Which of 9 crystals of space group R3 has a band gap of 0.7 eV, within 0.1 eV? Each candidate is calculated in turn. The calculations use PW91 in SIESTA 5.4.2. The structures used here come from an earlier relaxation with PBE. Each candidate's mean atomic mass is given in the following table.

| candidate | mean atomic mass (u) |
|---|---|
| HfFe2PbO6 | 59.3 |
| TiFe2PbO6 | 46.3 |
| Co3PdSi3Ge | 55.0 |
| ZrFe2PbO6 | 50.6 |
| ScAlGaInO6 | 35.2 |
| AlGaIn2S6 | 51.9 |
| Sc2AlGaS6 | 37.9 |
| Co3IrSi4 | 60.2 |
| LaSc2AlO6 | 35.2 |

Among crystals of space group R3, a higher mean atomic mass mostly goes with a smaller band gap. Earlier results show this. The choice of candidate follows from it. A first calculation for ZrFe2PbO6 gives 1.0 eV. The result is above the target. So a crystal with a higher mean atomic mass comes next: AlGaIn2S6, at 51.9 u. It yields 0.7 eV. The match is found. The search ends here, after two runs.